The aim is to find the shear strain between [1-100] and [11-20] at which the Drude plasma energy of HfB2 (P6/mmm) reaches 4.827 eV, within 0.005 eV. This is determined by calculations with r2SCAN in the unnamed plane-wave code. Runs can be carried out at 0, +1.5, +3 and +4.5 % only.

The first run, at +3 %, gives 4.735 eV. The result lies below the target. To establish which way the value moves, a further run is made at +1.5 %. It yields 4.771 eV. On a linear estimate from the last two runs, the target lies near -0.8 %. The closest setting available is 0 %, and the result there is 4.824 eV. As this lies within the tolerance, the search terminates here.